Calculations with PBEsol in Quantum ESPRESSO serve to find the biaxial strain in the (100) plane that brings the strain normal to the plane of IrRu3 (Imm2) to 1.109 %, to within 0.100 %. Calculations are available only at -1.6, -0.8, +0.8 and +1.6 %, so the answer must be chosen from these settings.

At +0.8 %, the starting point, the result is -0.479 %. It is known that a crystal that is stretched in a plane usually gets thinner across it. The present value is too low, so the search moves to -1.6 % and obtains 1.112 %. The result is within the tolerance, which ends the search after two runs. Interpolation between the runs puts the exact value of 1.109 % at about -1.595 %.